### Search among crystals that contain selenium for a target formation energy

The question was which of 13 crystals that contain selenium has a formation energy of -0.277 eV/atom, within 0.020 eV/atom. We calculated the formation energy for one candidate at a time with RPBE+D3 in VASP 6.6.1.

From earlier calculations we had the following values of mean nearest-neighbour distance for the candidates.

| candidate | structure | mean nearest-neighbour distance (Å) |
|---|---|---|
| Ga2TeSe | R3m | 2.525 |
| Mg2Hg4Te3Se3 | P3m1 | 2.702 |
| AlGaIn2Se6 | P-6m2 | 2.599 |
| Bi2TeSeS | Pm | 2.910 |
| Al4SeS3 | P-3m1 | 2.360 |
| Bi2SeS2 | P2/m | 2.820 |
| In2TeSe | R3m | 2.779 |
| MgZn2CdSe4 | Pm | 2.503 |
| Al4SeS3 | P-6m2 | 2.360 |
| KLiH2Se2 | P-4m2 | 2.032 |
| BiSbTe2Se | R3m | 3.001 |
| Cu2ZnSnSe4 | I-4 | 2.439 |
| Al2TeSe | R3m | 2.562 |

Among crystals that contain selenium, a larger mean nearest-neighbour distance had mostly gone with a higher formation energy in earlier results, and we chose candidates accordingly. The first candidate was MgZn2CdSe4, and its formation energy came out as -0.773 eV/atom. The value was below the target. We moved to a larger mean nearest-neighbour distance and took Bi2TeSeS (2.910 Å), which gave -0.330 eV/atom. A linear estimate gave about 2.959 Å for the mean nearest-neighbour distance. The closest candidate left was BiSbTe2Se, with 3.001 Å, and it came out at -0.222 eV/atom. After three runs, the search was stopped. The earlier results and the search rule pointed to a mean nearest-neighbour distance between 2.910 Å and 3.001 Å for a target of -0.277 eV/atom. No untried candidate lay in that interval, and the nearest value found was -0.330 eV/atom, for Bi2TeSeS.